The goal is a mean nearest-neighbour distance of 1.944 Å for BP (wurtzite), within 0.002 Å. We vary the biaxial strain in the (0001) plane and calculate with LDA in CP2K. Calculations are available only at -1, -0.5, 0, +0.5 and +1 %.

The search begins at 0 %, with a result of 1.939 Å. The current result is too low. It is known that stretching a crystal usually moves its atoms apart. The search therefore moves to +1 %, which gives 1.954 Å. Drawing a straight line through the last two results points to about +0.33 %. At the nearest setting, +0.5 %, the result is 1.947 Å. Between the neighbouring settings 0 % and +0.5 %, the result passes through the target of 1.944 Å. Neither setting is within the tolerance. The nearest result is 1.947 Å at +0.5 %. By linear interpolation, the target would be reached at about +0.31 %.